Searching crystals that contain aluminium for a chosen mean nearest-neighbour distance

The task is to find which of 8 crystals that contain aluminium has a mean nearest-neighbour distance of 2.57 Å, within 0.03 Å. We shall calculate the mean nearest-neighbour distance with vdW-DF-C09 in SIESTA, taking one candidate after another. For every candidate we already know the mean atomic mass, as shown in the following table.

```json
[
  {"candidate": "AlN (zinc blende)", "mean atomic mass (u)": 20},
  {"candidate": "AlWN2 (P-3m1)", "mean atomic mass (u)": 60},
  {"candidate": "BaAl4 (I4/mmm)", "mean atomic mass (u)": 49},
  {"candidate": "Al4NiOs3 (Im-3m)", "mean atomic mass (u)": 92},
  {"candidate": "YAl3PN3 (Cm)", "mean atomic mass (u)": 30},
  {"candidate": "AlBAs2 (P-6m2)", "mean atomic mass (u)": 47},
  {"candidate": "Ti4Cr2AlSn (R-3m)", "mean atomic mass (u)": 55},
  {"candidate": "AlBP2 (P-6m2)", "mean atomic mass (u)": 25}
]
```

We can use earlier results for crystals that contain aluminium here: those with a higher mean atomic mass mostly have a larger mean nearest-neighbour distance, so this guides the choice.

The search starts with AlWN2, for which we obtain 2.07 Å. The result is below the target, so the next candidate should have a higher mean atomic mass. We choose Al4NiOs3, with 92 u, and get 2.58 Å. This is close enough, so this crystal is our answer after two runs.